Which of the crystals that contain lithium has the wanted elastic constant C11?

We have 10 crystals that contain lithium and want one with an elastic constant C11 of 247.5 GPa, within 8.0 GPa. The elastic constant C11 is calculated for one candidate at a time, with MACE-MPA-0 using MACE 0.3.16.

The following table shows the mean nearest-neighbour distance of the candidates, as found in earlier calculations.

| candidate | mean nearest-neighbour distance (Å) |
|---|---|
| LiCuIr2O6 (R3) | 1.92 |
| LiGaPb2O6 (P-31m) | 2.09 |
| Li6CdCl8 (Fm-3m) | 2.62 |
| Na3LiNb2Sb2O12 (R3) | 2.06 |
| CaLi4HgSn2 (R-3m) | 2.85 |
| LiAuIr2O6 (R3) | 2.01 |
| Rb3LiO2 (Pn-3m) | 2.86 |
| LiAgIr2O6 (R3) | 2.01 |
| Li3InB (Pm-3m) | 2.35 |
| LiAl2Co (Heusler) | 2.53 |

Earlier results for crystals that contain lithium show that those with a larger mean nearest-neighbour distance mostly have a lower elastic constant C11, and this guides the choice of candidates.

For the first candidate, CaLi4HgSn2, the elastic constant C11 is 65.2 GPa. As the value falls short of the target, a crystal with a smaller mean nearest-neighbour distance is chosen next. This is LiGaPb2O6, at 2.09 Å, and the result is 228.9 GPa. Below the target: a smaller mean nearest-neighbour distance is needed, and LiAuIr2O6, at 2.01 Å, gives 248.9 GPa. Since the result lies within the tolerance of the target, this is the crystal we were searching for.